# Finding the biaxial strain in the (0001) plane that gives TiMnO3 (R3c) its target in-plane stress

We want the biaxial strain in the (0001) plane at which the in-plane stress of TiMnO3 (R3c) comes to 4.58 GPa, give or take 1.00 GPa. Calculations with r2SCAN in VASP 6.6.1 should tell us. For this study, runs are limited to -3, -1.5, +1.5 and +3 %, with nothing in between.

The first run, at +3 %, gives 9.94 GPa. So far the result is too high. We know that more stretching needs more tensile stress, so that points to -1.5 % as the next setting. It gives -5.50 GPa.

From the last two runs, a linear estimate lands at about +1.4 %. The closest setting we can use is +1.5 %. Result: 5.11 GPa. The search ends here, since this is within the tolerance. Total: three runs.